Among 13 crystals that contain caesium, I searched for one whose Debye temperature is 127.7 K to within 4.0 K. Each candidate was calculated separately with PBEsol in VASP. I start from the volume per atom of the candidates, which earlier calculations have already determined. The values are listed below.

```
candidate                   volume per atom (Å³)
Cs2HgTe (Heusler)                           42.6
CsSbF6 (R-3)                                18.3
CsNa3I4 (Pm-3m)                             41.1
Cs2MoCl6 (Fm-3m)                            29.3
CsMg4As2P (P4/mmm)                          25.7
CsRb3Pd2C4 (Cm)                             26.5
CsSnICl2 (P4/mmm)                           38.1
CsRbLiInCl6 (F-43m)                         26.2
Cs3RbBr4 (Pm-3m)                            45.3
CsGeI2Br (P4/mmm)                           38.0
CsHgBr3 (cubic perovskite)                  34.1
Cs3RbPd2C4 (Cm)                             27.8
CsNaCl2 (P4/mmm)                            34.2
```

I guide the choice by a trend seen in earlier results for crystals that contain caesium: those with a larger volume per atom mostly have a lower Debye temperature.

I started with CsSnICl2 and obtained 154.2 K.

The result is above the target. Next came Cs2HgTe, with a larger volume per atom of 42.6 Å³, which gave 103.8 K.

Linear estimate: volume per atom of about 40.5 Å³. Nearest remaining candidate: CsNa3I4, 41.1 Å³. Result: 127.0 K.

That matches the target of 127.7 K within the tolerance, so this is the crystal I was after.